### Matching a wanted minimum optical phonon frequency across crystals of space group I-4m2

Sought among 11 crystals of space group I-4m2: a minimum optical phonon frequency of 151 cm⁻¹, within 5 cm⁻¹. Candidates are calculated one at a time with PBEsol+D3(BJ) in SIESTA 5.4.2.

Below are the mean nearest-neighbour distances of all candidates, as calculated earlier.

<table>
<tr><th>candidate</th><th>mean nearest-neighbour distance (Å)</th></tr>
<tr><td>Al5As2P3</td><td>2.39</td></tr>
<tr><td>Zn2HgTe2Se</td><td>2.59</td></tr>
<tr><td>In3Sb2As</td><td>2.73</td></tr>
<tr><td>Mg2HgTe2Se</td><td>2.69</td></tr>
<tr><td>Ga3Sb2As</td><td>2.55</td></tr>
<tr><td>Al2InN3</td><td>1.94</td></tr>
<tr><td>Al3Sb2As</td><td>2.57</td></tr>
<tr><td>AlGa2SbAs2</td><td>2.49</td></tr>
<tr><td>Mg4CdSe3S2</td><td>2.51</td></tr>
<tr><td>Cd4HgSe5</td><td>2.63</td></tr>
<tr><td>Al2GaN3</td><td>1.90</td></tr>
</table>

Earlier results for crystals of space group I-4m2 show that a larger mean nearest-neighbour distance mostly goes with a lower minimum optical phonon frequency. This guides the choice of candidates.

1. First candidate: Cd4HgSe5, 21 cm⁻¹.
2. Below the target, so a smaller mean nearest-neighbour distance is tried next. Al2InN3, at 1.94 Å, gives 151 cm⁻¹.

Close enough to 151 cm⁻¹, so this is the crystal sought.